Calculations at the GLLB-SC level in GPAW are used here to find, one by one, which of 14 crystals that contain zinc has an effective electron mass of 0.123 mₑ, within 0.008 mₑ. The crystal structures used here had been relaxed beforehand with PBEsol. Listed here is minimum direct gap for the candidates, as found in earlier calculations.

```
candidate	minimum direct gap (eV)
ZnHgS2 (P3m1)	1.35
Zn2BeS3 (P3m1)	4.60
ZnBeTe2 (P3m1)	2.87
ZnAl2S4 (spinel)	4.03
ZnO (zinc blende)	2.17
Mg2Zn2Te3Se (Pm)	1.64
ZnSiN2 (Pna2_1)	5.43
ZnCd2HgTe4 (P-4m2)	0.89
Zn2Cd4SeS5 (P3m1)	1.76
ZnO (wurtzite)	2.32
MgZnSeS (R3m)	3.42
MgZnSe2 (P3m1)	2.94
ZnSe (wurtzite)	2.41
CaZn3S4 (P3m1)	3.57
```

Among crystals that contain zinc, a larger minimum direct gap has mostly gone with a larger effective electron mass in earlier results, and the choice here follows this.

For the first candidate, CaZn3S4, the effective electron mass comes out at 0.233 mₑ. Since the result is above the target, Zn2Cd4SeS5 is chosen next for its smaller minimum direct gap of 1.76 eV. Its result is 0.163 mₑ. Since the result is too high, ZnHgS2 is chosen next for its smaller minimum direct gap of 1.35 eV, and it gives 0.122 mₑ. This crystal is the one that was looked for, and the search ends here.